The question here is which of 8 crystals of space group R-3 reaches a band gap of 3.0 eV, within 0.2 eV. Candidates are calculated one after the other with revTPSS, using VASP 6.6.1. The crystal structures had been relaxed with PBEsol before these calculations were made.

For every candidate, the mean atomic mass is already known. It is given in the following table.

```
candidate  mean atomic mass (u)
WMo6                        109
FeCo12Ir                     68
Li8ZrO6                      16
Li2NbVO6                     25
KTaO3                        54
Co6Ir                        78
LiTaO3                       47
NaTaO3                       50
```

Among crystals of space group R-3, earlier results suggest that the band gap mostly falls as the mean atomic mass rises. The search uses this to choose the next candidate. KTaO3 is calculated first, with a result of 4.6 eV. The last result is too high, so a crystal with a higher mean atomic mass is next: Co6Ir, whose mean atomic mass is 78 u. It gives 0.0 eV. By a linear estimate from the last two results, the target corresponds to a mean atomic mass near 62 u. The closest remaining candidate is FeCo12Ir (68 u), which yields 0.0 eV. The search ends here without a match. Judging by the results so far and by the rule that guided the search, the wanted crystal should have a mean atomic mass between 54 u and 68 u, but none of the untried candidates lies in that range. The closest result was that of KTaO3, at 4.6 eV.